### Finding a target effective hole mass among crystals of space group Cm that contain sulfur

The task: among 13 crystals of space group Cm that contain sulfur, find a crystal with an effective hole mass of 0.359 mₑ, within 0.020 mₑ. VASP with PBEsol calculates one candidate after another.

The following table collects the band gap of the candidates, as earlier calculations give it.

```
candidate       band gap (eV)
Zr3Hf3S2N6O             1.109
Zn3CdTeSe2S             0.793
Mg10TeSe8S              1.796
Ge3Te2S                 0.437
Mg3CdSe2S2              2.146
Mg3CdS4                 2.569
Mg5TeSe2S2              1.696
Mg3Zn6Cd3Se4S8          1.380
MgCd4HgS6               1.023
MgCd4HgSe4S2            0.640
Cd6SeS5                 0.917
Mg4Te3S                 1.809
Cs2Y2Hg2Se3S3           1.561
```

Earlier results for crystals of space group Cm that contain sulfur guide the search. In these crystals, the effective hole mass is mostly larger when the band gap is larger.

Starting with Zr3Hf3S2N6O, we find an effective hole mass of 0.578 mₑ. This is too high, so the next candidate has a smaller band gap: Ge3Te2S, with 0.437 eV. It gives 0.069 mₑ. A linear estimate gives a band gap of about 0.820 eV. Zn3CdTeSe2S comes nearest among the remaining candidates, with 0.793 eV, and its result is 0.220 mₑ. The last two points, on a straight line, place the target near a band gap of 1.121 eV. We choose MgCd4HgS6, whose band gap of 1.023 eV comes closest, and obtain 0.346 mₑ. That matches the target of 0.359 mₑ, and the search stops after four runs.